Here I try to find, out of 15 crystals that contain tungsten, one whose formation energy is -0.849 eV/atom within 0.040 eV/atom. Each candidate is calculated separately with r2SCAN+D3(BJ) in VASP 6.6.1. Earlier calculations provide the volume per atom for each candidate, as follows.

```
candidate   structure  volume per atom (Å³)
WMo3SeS7           Cm                 18.22
W2Se3S          P-6m2                 19.86
TaNbW2SeS7         Pm                 19.00
ReWMo2S8         Pmm2                 17.86
ZrWSeS3          P3m1                 20.68
WMoTe2Se2        P3m1                 22.89
WMo3S8             Cm                 17.85
WMo3Se2S6          Pm                 18.55
W4As4IBr3          Pm                 21.96
W2Se3S             Cm                 19.95
W3MoTe2Se6       Pmm2                 21.81
WSe3           P6/mmm                 31.79
WMoSeS3            Cm                 18.57
TaW3Te5Se3         Pm                 24.15
WMo2Se3S3          Cm                 19.29
```

For crystals that contain tungsten, a larger volume per atom has mostly gone with a higher formation energy in earlier results, and this guided my choice.

WMo3SeS7 comes first, and its formation energy is -0.998 eV/atom. The result is too low. I move to a larger volume per atom and try WMo2Se3S3 (19.29 Å³), which gives -0.862 eV/atom. This crystal meets the target of -0.849 eV/atom, which ends the search.